The aim here is to find the share of Ga replaced by Sn at which the volume per atom of GaAg3 (R-3m) reaches 17.05 Å³, within 0.10 Å³. This is done with calculations using PET-MAD-S 1.6 in UPET 0.3.1. It should be kept in mind that runs are possible only at 0, 33.3, 66.7 and 100 %.

Starting at 66.7 %, the calculated value is 18.40 Å³.
This is too high, and one run alone does not show which way to go, so a second run is made at 33.3 %. It gives 17.74 Å³.
The change went the right way without reaching the target. Going further, to 0 %, gives 17.03 Å³.
This is within the tolerance of the target, so the search ends here.
Interpolation between the runs gives about 0.9 % as the setting for exactly 17.05 Å³.